Adjustment of share of Se replaced by S to a target formation energy in Cd5PbTeSe5 (Cm)

The question is at which share of Se replaced by S the formation energy of Cd5PbTeSe5 (Cm) reaches -0.5031 eV/atom, within 0.0020 eV/atom. It is answered by calculations with PBEsol in Quantum ESPRESSO. At settings other than 0, 40, 60, 80 and 100 %, no runs could be done.

A first run is made at 0 %. It gives -0.4595 eV/atom. The first run was made at one end of the available range of settings, and its value was too high. Only settings on one side therefore remain, and the next run, at 40 %, gives -0.4708 eV/atom. The last step went in the right direction but not far enough. The next run is at 60 %, further along, and gives -0.4736 eV/atom. The change was in the right direction but insufficient, so the setting is moved further to 80 %. This gives -0.4916 eV/atom. A linear estimate from the last two results places the target near 93 %. The run is made at 100 %, the closest available setting, and yields -0.5034 eV/atom. Since this value satisfies the tolerance, the search terminates after five runs.